The formation energy of crystals that contain lead: locating a target value

The task is to find, among 12 crystals that contain lead, a crystal whose formation energy is −0.92 eV/atom. A deviation of 0.09 eV/atom is allowed. The calculations use PBEsol in GPAW 26.7.0, one crystal after another. The table lists the known mean atomic mass of each candidate.

```
candidate,structure,mean atomic mass (u)
ZnPbS2,I4/mcm,84
PbSnS2,Pmm2,98
Mg3Pb3Se2S4,Cm,82
Zr2HfPb3O9,P3m1,75
Sc2CoPb,P4/mmm,89
Li2TiPbSe4,Pmm2,73
BaTi2PbO6,Amm2,54
Ba3Ti2PbO9,Cmmm,57
TiPb2BiO6,Fm-3m,77
Sr2TiPbO6,Fm-3m,53
MgPbO2,P4/nmm,66
CdSnPb,Fmmm,146
```

For crystals that contain lead, earlier results link the two properties: a higher mean atomic mass mostly comes with a higher formation energy. This tells us which candidate to try.

First we calculate BaTi2PbO6. This gives −2.77 eV/atom.

The value falls short of the target. Next is Sc2CoPb, with a higher mean atomic mass, namely 89 u. The calculation gives −0.38 eV/atom.

The last two results define a straight line. On it, the target falls at a mean atomic mass of about 81 u. Mg3Pb3Se2S4 comes closest, with 82 u, and gives −0.91 eV/atom.

This crystal meets the target of −0.92 eV/atom. We stop after three runs.